Which biaxial strain in the (10-10) plane brings Ta2NbN3 (P-6) to the desired strain normal to the plane

At which biaxial strain in the (10-10) plane does the strain normal to the plane of Ta2NbN3 (P-6) reach 1.261 %, within 0.100 %? To answer this I ran calculations with PET-MAD-S 1.6 in UPET 0.3.1. Please keep in mind that the runs are restricted to -2, -1, +1 and +2 %.

At -1 %, the first calculation gave 0.616 %. It is known that a crystal that is stretched in a plane usually gets thinner across it. As the value was too low, the next run used -2 %, and the result was 1.327 %. With this result the target is met within the tolerance, after two runs.